### Tuning the strain normal to the plane of ScNbSe4 (P-6m2) by biaxial strain in the (0001) plane

The question is at which biaxial strain in the (0001) plane the strain normal to the plane of ScNbSe4 (P-6m2) reaches -2.62 %, within 0.20 %. Calculations with PBE+D3(BJ) in GPAW answer it. Only the settings -2.4, -1.2, +1.2 and +2.4 % are available for runs.

The first run, at -1.2 %, gives 0.94 %. It is known that a crystal that is stretched in a plane usually gets thinner across it. The value reached so far is too high. The next run therefore uses +1.2 %. Its result is -0.89 %. Drawing a straight line through the last two results gives about +3.5 %. The closest setting available is +2.4 %. It yields -2.72 %. The result matches the target of -2.62 % within the tolerance. The search stops after three runs.